This section determines the biaxial strain in the (001) plane that brings the volume per atom of LiIn2CuSe4 (I-4) to 24.371 Å³, to within 0.040 Å³, using PET-OMAD-S as implemented in UPET. Calculations are available only at the settings -3.6, -2.4, -1.2 and 0 %.

The search begins at 0 %, where the result is 24.830 Å³. The value so far is too high. Since stretching a crystal usually gives it more volume, the next run used −2.4 %, which gave 24.361 Å³. This is close enough to the target of 24.371 Å³, and the search stops. Between the runs, an interpolated estimate gives about −2.35 % as the setting for exactly 24.371 Å³.